For BN (zinc blende), the strain along [111] under uniaxial stress required to bring the transverse strain to −0.11 %, within 0.02 %, was established by a series of PBEsol calculations with GPAW. The available settings are restricted to -3, -1.5, +1.5 and +3 %.

At −1.5 %, a value of 0.12 % was obtained. The value obtained so far was too high. Since a crystal that is stretched in one direction usually shrinks across it, the search moved to +1.5 %, which gave −0.11 %. This is within the tolerance, and the search was therefore ended.